Our question concerns BeO (wurtzite): which pressure yields a density of 3.15 g/cm³ within 0.01 g/cm³? We proceed by running PBEsol calculations in VASP. Since calculations could be done at 0, 5, 10 and 20 GPa only, the question must be answered among these values.

A first calculation at 0 GPa yields 3.01 g/cm³.

With the value too low, the relevant fact is that pressure raises the density. Accordingly the next run uses 10 GPa, giving 3.15 g/cm³. That is close enough to 3.15 g/cm³, and the search stops after two runs.